The biaxial strain in the (0001) plane at which the mean nearest-neighbour distance of HfTa2C3 (P-3m1) reaches 2.244 Å, within 0.001 Å, is sought by calculations with SevenNet-0 in SevenNet 0.13.0. Calculations are available for -3.6, -2.4, -1.2 and 0 % only.

A first run at 0 % gives 2.259 Å.

So far the value is too high. −2.4 % is tried next, since stretching a crystal usually moves its atoms apart. It gives 2.244 Å.

This is within the tolerance, and the search is ended.